This page records a search among 12 films that contain titanium for a density of states near the Fermi level of 0.46 states/eV per atom, with a tolerance of 0.03 states/eV per atom. Each candidate is calculated in turn with LDA in the unnamed code. We already have the mean nearest-neighbour distances of all the candidates from earlier work:

```
candidate          crystal structure                     film  mean nearest-neighbour distance (Å)
TiFe2(10-10)                P6_3/mmc                   11.9 Å                               2.3793
TiWC2(11-20)                    R-3m                    4.5 Å                               2.0675
TiTaSi2(010)                    Cmmm                   11.1 Å                               2.5472
TiMo3C2N2(11-20)               P-3m1                    7.1 Å                               2.0543
Ti2Ta5W7(100)                      –  11 Å, Ti at the surface                               2.6736
TiW(100)                        Cmmm                    6.3 Å                               2.5913
Ti3Ir3Se2O10(100)                  –  10 Å, Se at the surface                               2.0008
TiGe2(100)                      Fddd                    4.9 Å                               2.3937
Ti2InAg(110)                    P4mm                    9.3 Å                               2.6710
Ti2Ta3NbSi6(100)                   –  10 Å, Nb at the surface                               2.5403
Ti2O3(0001)                     R-3c                    4.6 Å                               1.8491
TiAlO3(11-20)                    R3c                    9.8 Å                               1.8521
```

Previous results for films that contain titanium point to a trend: a larger mean nearest-neighbour distance mostly comes with a higher density of states near the Fermi level. The search follows this trend. The search begins with TiMo3C2N2(11-20), giving 0.58 states/eV per atom. The result is too high. Choosing a smaller mean nearest-neighbour distance, we take Ti3Ir3Se2O10(100), whose mean nearest-neighbour distance is 2.0008 Å, and get 0.61 states/eV per atom. Against the rule of thumb, Ti3Ir3Se2O10(100) ends up further from the target. The mean nearest-neighbour distance is therefore only part of the picture, and the search continues. Since the value is too high, a crystal with a smaller mean nearest-neighbour distance comes next. That is TiAlO3(11-20), at 1.8521 Å, and it yields 0.45 states/eV per atom. That makes this the crystal we were after, and the search is complete.